A target band gap among crystals that contain boron

We have 13 crystals that contain boron and want the one whose band gap is 2.065 eV, give or take 0.200 eV. Using r2SCAN in VASP 6.6.1, we compute the band gap candidate by candidate. Before these calculations, the crystal structures were relaxed with a different method, PBEsol. Each candidate's mean atomic mass is known in advance, and the table lists it.

| candidate | structure | mean atomic mass (u) |
|---|---|---|
| MoB | Cmcm | 53 |
| B5Sb2AsN2 | C2 | 40 |
| MnFeB | P4/mbm | 41 |
| Sc2GaInB2N6 | C2 | 32 |
| CrB | Cmcm | 31 |
| Nb4BCS2 | P-3m1 | 57 |
| LiGeBO4 | I-4 | 22 |
| CoNi3B4 | Pm | 35 |
| ScBN2 | R3m | 21 |
| Fe2Ni3IrB6 | Amm2 | 45 |
| AlBN2 | P3m1 | 16 |
| Al4BAs5 | Imm2 | 49 |
| Al2B3N5 | Cm | 16 |

For crystals that contain boron, earlier results suggest a simple rule: a higher mean atomic mass mostly means a smaller band gap. We follow it here.

The first candidate, Fe2Ni3IrB6, comes out at 0.000 eV. Below the target, so we choose Sc2GaInB2N6, whose mean atomic mass of 32 u is lower, and obtain 2.079 eV. This is the crystal we were looking for, found after two runs.